Share of S replaced by N as a control on the maximum gap near the Fermi level of ZnS (zinc blende)

At which share of S replaced by N would the maximum gap near the Fermi level of ZnS (zinc blende) come to 1.972 eV, within 0.020 eV? We answered this with PBE runs in VASP. The available runs covered 0, 6.25, 12.5 and 25 % and no other settings.

Starting at 6.25 %, we obtained 1.920 eV.

The result fell short of the target. To find the direction, a second run followed at 12.5 %, which gave 1.661 eV.

The direction was wrong, so we turned to 0 % on the opposite side. This gave 2.009 eV.

Between the neighbouring settings 0 % and 6.25 % the result passed the target of 1.972 eV, but both values were outside the tolerance. We therefore recorded 0 %, whose value of 2.009 eV was closest, and noted that a straight line between the two results reached the target at about 2.6 %.